Aim: among 11 crystals of space group P6_3/mmc, find one with an electronic permittivity of 6.202, within 0.200. Candidates are calculated one by one with LDA in VASP 6.6.1. From earlier calculations, the candidates have the following values of band gap.

| candidate | band gap (eV) |
|---|---|
| LiInO2 | 1.94 |
| GaAgO2 | 0.85 |
| LiScO2 | 3.84 |
| BaS | 2.26 |
| LiO | 2.19 |
| Zr2SN2 | 0.52 |
| SrO | 2.60 |
| GaCuO2 | 1.19 |
| LiTaO2 | 1.91 |
| NaTaO2 | 1.49 |
| Li3N | 1.16 |

Among crystals of space group P6_3/mmc, a larger band gap has mostly gone with a lower electronic permittivity in earlier results. The search uses this as a guide, within crystals of space group P6_3/mmc.

First candidate: Li3N. It gives 5.337.

Too low. The next candidate should have a smaller band gap, so GaAgO2 (0.85 eV) is tried. It gives 6.254.

The crystal matches the target of 6.202, so no further crystals need checking.